Which biaxial strain in the (0001) plane gives InGaZnO4 (R3m) a mean nearest-neighbour distance of 1.9875 Å, within 0.0004 Å? Calculations with PBEsol in the unnamed code settle this. We pick the answer from -2, -1, 0, +1 and +2 %, because those are the only settings we can run.

Our first run uses 0 % and returns 1.9825 Å. With the value too low, we turn to +2 %, because stretching a crystal usually moves its atoms apart. This run gives 1.9877 Å. The result falls within the tolerance, and we stop after two runs.